## Finding the biaxial strain in the (100) plane at which Cd3Hg2Te5 (R3m) reaches a wanted in-plane stress

We look for the biaxial strain in the (100) plane at which Cd3Hg2Te5 (R3m) has an in-plane stress of -0.84 GPa (to within 0.10 GPa), using MACE-MPA-0 in MACE. Runs can be performed at -2, -1, +1 and +2 %, but not at any intermediate setting.

Our first run is at -1 % and gives -0.61 GPa. Given that more stretching needs more tensile stress, we step from a result that is too high to -2 %. There we find -1.25 GPa. The search ends without a match. Results for -2 % and -1 %, two adjacent settings, enclose -0.84 GPa but both miss the tolerance. We report -1 %, at -0.61 GPa, as the closest, and estimate from a straight line that the target would be reached at about -1.4 %.